The question is which of 9 crystals that contain gallium has a minimum direct gap of 2.42 eV, within 0.20 eV. I calculated the minimum direct gap one candidate at a time with DD-PBE0 in VASP 6.6.1. The structures were relaxed beforehand with r2SCAN, not with the method used for these values.

I started from the mean atomic mass, which is known for all candidates:

| candidate | structure | mean atomic mass (u) |
|---|---|---|
| GaAlSb2 | Pmn2_1 | 85.1 |
| Al4GaAs5 | I-4 | 55.2 |
| GaAlP2 | Pmn2_1 | 39.7 |
| Al2Ga2SbP3 | Amm2 | 51.0 |
| Al4GaP5 | I-4 | 33.3 |
| GaAlAs2 | Pmn2_1 | 61.6 |
| Al4GaSb5 | I-4 | 78.6 |
| Al4GaN5 | I-4 | 24.8 |
| GaAlN2 | Pmn2_1 | 31.2 |

Among crystals that contain gallium, a higher mean atomic mass has mostly gone with a smaller minimum direct gap in earlier results. I relied on that when picking candidates.

First I calculated Al2Ga2SbP3 and got 0.76 eV. That is too low. The next candidate has a lower mean atomic mass. It is GaAlN2, at 31.2 u, and it gives 4.67 eV. Fitting a straight line to the last two results, the target should be at a mean atomic mass of roughly 42.6 u. The closest remaining candidate is GaAlP2 (39.7 u), which gives 2.24 eV. That matches 2.42 eV, so this is the crystal I was after, found in three runs.